## A search among crystals of four elements for a chosen minimum direct gap

The question was which of 8 crystals of four elements has a minimum direct gap of 1.038 eV, within 0.070 eV. The minimum direct gap had to be calculated with PBEsol in Quantum ESPRESSO for one candidate at a time.

As a starting point, here are the formation energies of the candidates from earlier calculations.

```
candidate,structure,formation energy (eV/atom)
ZrHfGe2O8,I-4m2,-2.67
GaSiCN,P3m1,-0.48
Sc2BiBrO4,P4/mmm,-2.47
Al2Ga2B3As7,I-4m2,-0.03
MgZnGeO3,P3m1,-1.57
Na2TaNbO6,R-3,-2.64
AlIn2Cu3O6,P-3m1,-1.41
Al2GaAsN4,Pm,-0.58
```

The search was guided by a trend seen in earlier results for crystals of four elements, namely that a higher formation energy mostly comes with a smaller minimum direct gap.

The first candidate was Na2TaNbO6, for which the minimum direct gap came out as 2.343 eV.

The result being too high, the next candidate was MgZnGeO3, which has a higher formation energy (-1.57 eV/atom). It gave 1.030 eV.

This is the crystal sought. The search took two runs in total.